At which pressure does the lattice parameter a of Ni3Pt (Cu3Au type) reach 3.641 Å, within 0.002 Å? I answer this with PBE calculations in VASP 6.6.1. I can give results for 0, 2, 4, 6 and 8 GPa only, since these are the settings at which runs are possible.

I start at 0 GPa, which gives 3.653 Å.

So far the result is too high, and pressure usually shortens the lattice parameters. I therefore tried 4 GPa next and got 3.631 Å.

The last two runs, joined by a straight line, point to about 2.2 GPa. I take 2 GPa as the nearest setting and obtain 3.642 Å.

That is close enough to the target of 3.641 Å, and the search ends here.